Selection of a crystal from crystals of space group R3m by its maximum zone-centre phonon frequency without LO shift

Among 11 crystals of space group R3m, a crystal with a maximum zone-centre phonon frequency without LO shift of 198.6 cm⁻¹, within 20.0 cm⁻¹, is sought. Calculations with rev-vdW-DF2 in VASP are carried out for one candidate after another.

Values of the mean nearest-neighbour distance from earlier calculations are given below for all candidates.

| candidate | mean nearest-neighbour distance (Å) |
|---|---|
| NaPO3 | 1.66 |
| Al2SeS | 2.40 |
| AlGaO3 | 1.86 |
| Ga2SeS | 2.42 |
| WTeS | 2.53 |
| In2SeS | 2.61 |
| Bi2Te2Se | 3.04 |
| SiPbSbP | 2.45 |
| BiSbS3 | 2.75 |
| BiSbTe3 | 3.09 |
| HgPbS2 | 2.65 |

For crystals of space group R3m, earlier results indicate that the maximum zone-centre phonon frequency without LO shift mostly falls as the mean nearest-neighbour distance rises. Candidates were therefore chosen on this basis. First, WTeS is calculated, giving a maximum zone-centre phonon frequency without LO shift of 384.6 cm⁻¹. The last value lies above the target. Moving to a larger mean nearest-neighbour distance, HgPbS2 (2.65 Å) is calculated, and 297.3 cm⁻¹ is obtained. A straight line through the last two results puts the target at a mean nearest-neighbour distance of about 2.79 Å. Of the remaining candidates, BiSbS3 comes closest (2.75 Å), and it gives 268.3 cm⁻¹. A straight line through the last two results puts the target at a mean nearest-neighbour distance of about 2.99 Å. Of the remaining candidates, Bi2Te2Se comes closest with 3.04 Å, and it gives 148.0 cm⁻¹. The search was stopped after four runs. A mean nearest-neighbour distance between 2.75 Å and 3.04 Å is expected for the wanted crystal, as inferred from the results collected and from the rule followed in the search. None of the candidates left untried lies in that interval. Of the crystals computed, Bi2Te2Se came closest, with 148.0 cm⁻¹.